## Dependence of the density of Ga2In3As5 (Cm) on biaxial strain in the (100) plane

Calculations with PBE in Quantum ESPRESSO 7.5 are used to find the biaxial strain in the (100) plane at which Ga2In3As5 (Cm) has a density of 5.440 g/cm³, within 0.010 g/cm³. Calculations can be carried out at -3, -2, -1 and 0 % and at no other settings.

A first run is made at 0 % and gives 5.257 g/cm³. Because stretching a crystal usually lowers its density, and the value so far is too low, the search was moved to -2 %. A value of 5.398 g/cm³ was found. A linear estimate from the last two runs places the target at about -2.6 %. The run is made at -3 %, the nearest available setting, and gives 5.470 g/cm³. No setting gives a result within the tolerance. The target of 5.440 g/cm³ lies between the results for the neighbouring settings -3 % and -2 %, but neither is close enough. The closest is -3 %, with 5.470 g/cm³. A straight line between the two results reaches 5.440 g/cm³ at about -2.6 %.